## Finding the biaxial strain in the (010) plane that gives WMo3Te8 (Pmm2) the wanted volume per atom

At which biaxial strain in the (010) plane does WMo3Te8 (Pmm2) have a volume per atom of 25.0 Å³? We accept a deviation of 0.1 Å³. The calculations use rev-vdW-DF2 in VASP. The available settings are -1.6, -0.8, 0, +0.8 and +1.6 %. No other values can be used.

The first run is at 0 %. It gives 25.4 Å³.
So far the result is too high. We use a known fact here: stretching a crystal usually gives it more volume. This points to -1.6 %, which gives 24.8 Å³.
A straight line through the last two runs reaches the target at about -1.07 %. The nearest available setting is -0.8 %. It gives 25.1 Å³.
This lies within the tolerance. The search took three runs.